A search over the biaxial strain in the (10-10) plane for a desired mean nearest-neighbour distance in HfMoN2 (P-3m1)

The aim is to determine the biaxial strain in the (10-10) plane at which the mean nearest-neighbour distance of HfMoN2 (P-3m1) reaches 2.243 Å to within 0.001 Å. The question is addressed through calculations with PET-OMat-S in UPET 0.3.1. Runs were possible at -1.6, -0.8, 0, +0.8 and +1.6 % only, and the discussion below is confined to these settings.

The first calculation, at 0 %, gives 2.235 Å.

At +0.8 %, the calculation gives 2.239 Å. This setting was selected because the preceding value was too low and because stretching a crystal usually moves its atoms apart.

Drawing a straight line through the two most recent results, the target would be met at approximately +1.60 %. The calculation is therefore made at +1.6 %, the nearest available setting, and gives 2.243 Å.

This is sufficiently close to the target value of 2.243 Å, and the search ends here.